**Finding the biaxial strain in the (0001) plane that gives GaAlN2 (P3m1) the wanted minimum direct gap**

To find the biaxial strain in the (0001) plane that brings the minimum direct gap of GaAlN2 (P3m1) to 2.343 eV, within a tolerance of 0.020 eV, a sequence of PBEsol calculations was run with GPAW 26.7.0. The crystal structures used here had previously been relaxed with PBE. In practice this question can only be addressed at 0, +1.2, +2.4 and +3.6 %, since these are the only settings at which runs are possible.

Starting at 0 %, one obtains 2.429 eV.

A value that is too high at the very end of the range leaves only the settings on one side to be tried, and the search accordingly moved to +1.2 %, where the result was 2.343 eV. Since this meets the target of 2.343 eV within the tolerance, the search ended here, having required two runs in all.